**Finding the strain along [001] under uniaxial stress that gives ZrO2 (P4_2/nmc) the right band gap**

This search looks for the strain along [001] under uniaxial stress that brings the band gap of ZrO2 (P4_2/nmc) to 4.390 eV, to within 0.040 eV, using r2SCAN in Quantum ESPRESSO 7.5. The crystal structures used here had previously been brought to equilibrium with PBEsol. Runs are available at -3, -1.5, 0, +1.5 and +3 % and at no other settings.

A first calculation at 0 % yields 4.664 eV. The result lies above the target. To find out which way to go, a second run is made at −3 %, and it gives 4.315 eV. The target lies between the results at −3 % and 0 %, so the next run is made at −1.5 %, which falls between the two. It gives 4.504 eV. In the end no setting hits the mark. The neighbouring settings −3 % and −1.5 % give results that bracket the target of 4.390 eV, yet neither falls within the tolerance. The closer of the two is −3 %, at 4.315 eV, and a straight line between the two results would reach the target at roughly −2.4 %.